**Search for the share of Ag replaced by Au that gives Ag (fcc) a target volume per atom**

At which share of Ag replaced by Au does Ag (fcc) have a volume per atom of 17.21 Å³? A deviation of up to 0.02 Å³ is accepted. The search uses r2SCAN+rVV10 calculations run in the unnamed code. The set of accessible settings is limited to 0, 25, 50, 75 and 100 %.

The first run is made at 50 %. It gives 17.00 Å³. This value is too low. One run does not show which way to go. A second run is therefore made at 75 %. It gives 17.09 Å³. Moving on in the same direction, the next run is at 100 %. The result is 17.22 Å³. This lies within the tolerance. The search ends after three runs.